**Tuning the volume per atom of CeO2 (fluorite) by biaxial strain in the (111) plane**

For CeO2 (fluorite), we seek the biaxial strain in the (111) plane giving a volume per atom of 13.00 Å³, with a tolerance of 0.02 Å³, from PBEsol calculations carried out in VASP 6.6.1. Calculations are available only at -2, -1, 0, +1 and +2 %.

Starting at +1 %, we obtain 13.22 Å³.

It is known that stretching a crystal usually gives it more volume. As the result was too high, the search moved to 0 % and obtained 13.11 Å³.

The linear estimate from the last two runs places the target near -1.0 %. We run at -1 %, the closest available setting, and obtain 12.99 Å³.

With this, the search for 13.00 Å³ is complete after three runs.